The aim here is to find the pressure at which BaNaTiBiO6 (F-43m) has a minimum direct gap of 0.908 eV to within 0.030 eV. We address this with PBE in SIESTA. We used structures that had previously been relaxed with r2SCAN. Runs are available at 0, 3, 6 and 12 GPa and at no other settings.

At 3 GPa, the starting point, the result is 0.835 eV. That falls short of the target. To find out which way the setting should move, we ran a second calculation at 12 GPa, which gives 1.224 eV.

A straight line through the last two runs reaches the target at about 4.7 GPa. The nearest available setting is 6 GPa, which gives 0.970 eV. We could not find a setting within the tolerance of the target. The neighbouring settings 3 GPa and 6 GPa give results on either side of 0.908 eV, and 6 GPa is the closer one at 0.970 eV. A linear estimate between them reaches the target near 4.6 GPa.